I looked for the biaxial strain in the (001) plane at which the minimum direct gap of Ba2TaAlO6 (P4/mmm) reaches 1.194 eV, within 0.009 eV, by calculating it with PBEsol in SIESTA 5.4.2. Only -2, -1, 0, +1 and +2 % can be used as settings.

At 0 %, the first calculation yields 1.234 eV. Because the result is too high and a single point gives no direction, the next run was at +1 %. It yields 1.189 eV.

This is within the tolerance of the target, so I stopped the search here. An interpolation between the runs places exactly 1.194 eV at about +0.89 %.